Finding the biaxial strain in the (0001) plane that gives ZnO (wurtzite) a chosen maximum zone-centre phonon frequency without LO shift

The biaxial strain in the (0001) plane is varied until the maximum zone-centre phonon frequency without LO shift of ZnO (wurtzite) comes to 545.0 cm⁻¹, within 1.0 cm⁻¹. The runs use PBEsol in Quantum ESPRESSO 7.5. The search is limited to the settings -2.4, -1.6, -0.8 and 0 %, since runs are possible there and nowhere else.

The first setting is 0 %, and it gives 535.3 cm⁻¹.

The result of the first run, taken at an end of the available settings, is too low. This leaves the settings on one side only. With -0.8 %, the calculation gives 544.4 cm⁻¹.

That lies within the tolerance around the target of 545.0 cm⁻¹. The search stops here.